Target: band gap of 1.21 eV ± 0.10 eV among 15 crystals that contain gallium. Candidates are calculated one by one with PW91 in FLEUR. All geometries come from a prior relaxation with PBE.

Known mean atomic mass of each candidate:

```
candidate           mean atomic mass (u)
Ga2MoO6 (P4_2/mnm)                  36.8
GaNiAgPd (Cm)                       85.7
YGaInN3 (I4mm)                      52.6
ScGaO3 (R3c)                        32.5
LiGa3 (Cu3Au type)                  54.0
Al4GaP5 (I-4m2)                     33.3
Hf2AlGa (Cmmm)                     113.4
Al3GaAs2P2 (Pmm2)                   45.3
AlGa2Sb3 (P6_3mc)                   88.6
LiGaF4 (R-3m)                       25.4
GaInO3 (P6_3/mmc)                   46.5
Al2GaP2N (I-4m2)                    33.3
ScGa3O6 (R3)                        35.0
Sc3GaN4 (P-43m)                     32.6
Al3Ga3In2N8 (P-4)                   39.5
```

The choice of candidates follows a trend seen earlier for crystals that contain gallium. Those with a higher mean atomic mass mostly have a smaller band gap. The search starts at ScGa3O6, which gives a band gap of 3.08 eV. Too high. LiGa3, whose mean atomic mass is 54.0 u, is higher in mean atomic mass and gives 0.00 eV. A straight line through the last two results puts the target at a mean atomic mass of about 46.5 u. Nearest remaining: GaInO3 (46.5 u), which gives 1.31 eV. That is within the tolerance around the target of 1.21 eV, so this crystal is the answer. The search took three runs.